The question for this entry: which of 12 crystals of four elements has a volume per atom of 9.475 Å³, within 0.200 Å³? We calculate the volume per atom with r2SCAN in the unnamed code, one candidate at a time. For every candidate we already know the mean atomic mass. It is listed below.

| candidate | structure | mean atomic mass (u) |
|---|---|---|
| TiTa2SiC4 | P3m1 | 60.74 |
| Si6GeSn5N16 | P1 | 37.81 |
| CaMgC2O6 | R-3 | 18.44 |
| SrCa5V4O14 | Amm2 | 29.82 |
| Sc2ZrPbO6 | R32 | 48.43 |
| SrSc2HfO6 | P4/mmm | 45.20 |
| SrSc2ZrO6 | P4/mmm | 36.48 |
| Zn2GaPN4 | I-4 | 35.94 |
| Ti3TaSi2Ge2 | Pmmm | 65.75 |
| Mg2Al3GaO8 | Cm | 23.38 |
| Cs2BiSbO4 | C2 | 82.57 |
| ScAlGa2O6 | C2/m | 30.74 |

Earlier results tell us that for crystals of four elements, the volume per atom is mostly larger when the mean atomic mass is higher. That guides the choice here. We start with Sc2ZrPbO6, which gives 12.828 Å³. Above target, so we go to ScAlGa2O6, whose mean atomic mass is lower at 30.74 u. Result: 10.131 Å³. Drawing a straight line through the last two points, we expect the target near a mean atomic mass of 26.44 u. So we take Mg2Al3GaO8 (23.38 u) and get 9.607 Å³. This is close enough to the target of 9.475 Å³, and the search ends with this crystal after three runs.